### Screening crystals of three elements by elastic constant C11

Which of 11 crystals of three elements has an elastic constant C11 of 254.54 GPa, within 9.00 GPa? The elastic constant C11 is calculated with MACE-MPA-0 in MACE, one candidate at a time. The mean nearest-neighbour distance of every candidate is already known from earlier calculations. The table lists these values.

```
candidate  structure  mean nearest-neighbour distance (Å)
Nb2SeS         P-6m2                                2.552
ZrTaB2        P4/mmm                                2.375
In2Ni3Pd       P-6m2                                2.579
NaLi2Pb      Heusler                                3.061
Ba4CaO5         I4/m                                2.592
CdSnS3           R-3                                2.576
CdCuO2        P4/mmm                                2.091
B2TeC          I-42d                                1.872
Sn3Te2S       I4/mmm                                2.999
ScGa5N6           R3                                1.967
FeCo2Pt       P4/mmm                                2.603
```

For crystals of three elements, earlier results link mean nearest-neighbour distance and elastic constant C11: where the mean nearest-neighbour distance is larger, the elastic constant C11 is mostly lower. This trend guides the choice. We start with CdSnS3 and obtain 105.59 GPa. The result is too low. With a smaller mean nearest-neighbour distance of 2.091 Å, CdCuO2 is next and gives 260.85 GPa. That meets the tolerance. The search ends here after two runs.